Setting strain along [001] under uniaxial stress to obtain a target mean nearest-neighbour distance for CsCaBr3 (cubic perovskite)

Runs with AM05 in Quantum ESPRESSO 7.5 were made to find the strain along [001] under uniaxial stress at which CsCaBr3 (cubic perovskite) had a mean nearest-neighbour distance of 3.087 Å, within 0.001 Å. Only the settings -0.5, 0, +0.5 and +1 % were available for the runs.

The first run, at +1 %, gave 3.095 Å. The current value was too high, and stretching a crystal usually moves its atoms apart. Accordingly, +0.5 % was chosen as the next setting. Its run gave 3.094 Å. The direction was right but the distance too short, so -0.5 % was tried next and gave 3.086 Å. This was within the tolerance of the target, and the search ended after three runs. An interpolation between the runs placed the exact value of 3.087 Å at about -0.375 %.